**Determination of the share of S replaced by Te at which Pb4SeS3 (Pmmm) attains a target lattice parameter b**

It was to be determined at which share of S replaced by Te the lattice parameter b of Pb4SeS3 (Pmmm) comes to 6.462 Å within 0.020 Å. Calculations were performed with CP2K at the PBEsol level. No runs can be carried out except at 0, 33.3, 66.7 and 100 %.

At 33.3 %, a value of 6.205 Å was obtained in the first run. With the value below the target and only one run available, a second point was required. At 66.7 %, 6.337 Å was obtained. A linear estimate from the two most recent runs gives about 98 %. Since 100 % is the nearest available setting, it was used. The result was 6.461 Å. This lies within the tolerance, and the search is ended.

The following table lists every run in the sequence in which it was carried out.

| share replaced (%) | b (Å) |
|---|---|
| 33.3 | 6.205 |
| 66.7 | 6.337 |
| 100 | 6.461 |